## On the biaxial strain in the (001) plane required for a target strain normal to the plane in CrN (rock salt)

The question addressed here is at which biaxial strain in the (001) plane the strain normal to the plane of CrN (rock salt) equals -0.7 % to within 0.1 %. Calculations with LDA in VASP are used to answer it. The available runs are restricted to the settings -2.4, -1.2, +1.2 and +2.4 %.

The first run, at +1.2 %, gives -0.4 %.

It is known that a crystal that is stretched in a plane usually gets thinner across it. With the present value too high, the appropriate next setting is +2.4 %, and it gives -0.7 %.

With this result the target of -0.7 % is met within the tolerance, and the search ends.